For NbCrW3N5 (P3m1), the question is at which biaxial strain in the (0001) plane the density reaches 12.63 g/cm³, within 0.01 g/cm³. Calculations with PET-OMat-S in UPET 0.3.1 answer it one run at a time. The calculations can only be carried out at a fixed set of settings, namely -1.5, -1, -0.5 and 0 %.

A first calculation at 0 % yields 12.46 g/cm³.
The value so far is too low. Since stretching a crystal usually lowers its density, the next setting to try is -1 %, on the side this points to. It gives 12.64 g/cm³.
The target of 12.63 g/cm³ has now been reached closely enough, and the search finishes after two runs.